Which of 10 point defects in crystals that contain tantalum has a defect formation energy of 7.6 eV, within 0.2 eV? We calculate the defect formation energy for one candidate at a time, using PET-MAD-S 1.6 in UPET.

Earlier calculations give the maximum shift of a host atom of each candidate. The table below lists these values.

```
candidate    crystal structure                                                defect  max. shift of a host atom (Å)
TaMoC2                   P-6m2                          Ta vacancy, cell of 35 atoms                           0.15
Zr2HfTaS8                    –     Zr vacancy (site 1 of 2), sheet, cell of 23 atoms                           0.17
ZrTaAlC                  P-3m1                          Zr vacancy, cell of 31 atoms                           0.11
Ti3TaSi2Ge2               Pmmm                   Ti-on-Ta antisite, cell of 32 atoms                           0.03
TaNbSe2S2                    –             Se-on-S antisite, sheet, cell of 36 atoms                           0.17
TaNb2N3                  P-6m2                   Ta-on-Nb antisite, cell of 24 atoms                           0.02
TiTaAl6                 P4/mmm  Al vacancy (next to 8 Al and 4 Ta), cell of 31 atoms                           0.06
Ta6C2N                    P312             C vacancy (site 2 of 2), cell of 26 atoms                           0.03
TaNbN2                   P-6m2                           N vacancy, cell of 35 atoms                           0.05
TiTaSi4                   Amm2                   Ti-on-Ta antisite, cell of 30 atoms                           0.04
```

In earlier results for point defects in crystals that contain tantalum, crystals with a larger maximum shift of a host atom mostly show a higher defect formation energy. The choice of candidate follows this trend.

1. Our first calculation is for the Ti-on-Ta antisite in Ti3TaSi2Ge2. The defect formation energy is -0.9 eV.
2. The value is below the target. We therefore choose the Zr vacancy in Zr2HfTaS8, which has a larger maximum shift of a host atom of 0.17 Å, and obtain 7.6 eV.

This is within the tolerance of the target, so this crystal is the one we were looking for.